For Ga7As3P4 (R3), the biaxial strain in the (0001) plane is sought that gives a volume per atom of 21.150 Å³, with a tolerance of 0.030 Å³. All runs use PET-MAD-S 1.6 in UPET 0.3.1. Only the settings -0.5, 0, +0.5 and +1 % are available for the calculations.

Starting at 0 %, the calculation yields 21.290 Å³. At this stage the result is too high, and stretching a crystal usually gives it more volume. Setting -0.5 % is therefore run next. It gives 21.129 Å³. That lies within the tolerance, and no further runs are needed. Interpolation between runs: exactly 21.150 Å³ at about -0.435 %.